Search for a target Young's modulus among crystals of space group Pm-3

This section searches 16 crystals of space group Pm-3 for a Young's modulus of 216 GPa, with a tolerance of 6 GPa. The Young's modulus of each candidate is computed in turn with VASP at the PBEsol level.

Earlier calculations provide the volume per atom for all candidates, as listed below.

| candidate | volume per atom (Å³) |
|---|---|
| Nb6IrSn | 17.343 |
| IrW7 | 15.646 |
| IrMo7 | 15.316 |
| V6PdPt | 13.414 |
| Cr6CdGe | 12.413 |
| Nb6BiSb | 18.303 |
| Nb6CoRh | 16.220 |
| Nb6SiPb | 17.449 |
| Mo6SiGe | 14.607 |
| V6CoRh | 12.641 |
| AlPtMo6 | 15.084 |
| Ta7Ir | 17.341 |
| Cr6InSi | 12.275 |
| Nb6SnSb | 18.048 |
| Nb6AlIr | 16.768 |
| Ta6SiGe | 16.549 |

The choice was guided by earlier results for crystals of space group Pm-3, in which a larger volume per atom mostly comes with a lower Young's modulus. Starting with Mo6SiGe, the calculated Young's modulus is 343 GPa. The result is too high, so a crystal with a larger volume per atom is chosen next: Nb6BiSb, with 18.303 Å³. It gives 214 GPa. The result matches the target of 216 GPa, so this is the crystal sought. The search took two runs.